The aim is to find, among 14 crystals that contain nitrogen, a crystal whose density is 6.81 g/cm³ to within 0.30 g/cm³. Candidates are calculated one after another using LDA in SIESTA 5.4.2.

The table below gives the known mean atomic mass for every candidate.

\begin{tabular}{lrr}
\hline
candidate & structure & mean atomic mass (u) \\
\hline
Ti5CN4 & I4/m & 30.7 \\
TiBeN2 & P-6m2 & 21.2 \\
Al3GaIn2N6 & Cm & 38.7 \\
LiSiGeN3 & Cm & 24.9 \\
Nb2MoCN2 & P3m1 & 53.6 \\
AlGa5PN5 & P3m1 & 39.7 \\
ScAl2InN4 & P2/m & 33.7 \\
Sc2GaN3 & Cmc2\_1 & 33.6 \\
HfW3Mo2N6 & C2/m & 83.8 \\
TaNbN2 & P3m1 & 75.5 \\
Zr2HfMoN4 & Pmm2 & 64.1 \\
Na3N & P6\_3/mmc & 20.7 \\
Al2Ga3In3N8 & Pm & 45.0 \\
Ba3FeN3 & P6\_3/m & 72.8 \\
\hline
\end{tabular}

Earlier results for crystals that contain nitrogen show that those with a higher mean atomic mass mostly also have a higher density. This relation guides the choice of the next candidate.

1. The search starts with Zr2HfMoN4, and the result is 9.64 g/cm³.
2. The result is too high, so a crystal with a lower mean atomic mass is taken next: Al2Ga3In3N8, with a mean atomic mass of 45.0 u. It gives 6.07 g/cm³.
3. A straight line through the last two results puts the target at a mean atomic mass of about 49.0 u. Of the remaining candidates, Nb2MoCN2 comes closest (53.6 u), and it gives 8.56 g/cm³.

For the target of 6.81 g/cm³, the mean atomic mass should lie between 45.0 u and 53.6 u, according to the results obtained and the rule applied throughout the search. No untried candidate falls within that window, and the search therefore ends here without a result. The closest value, 6.07 g/cm³, was found for Al2Ga3In3N8.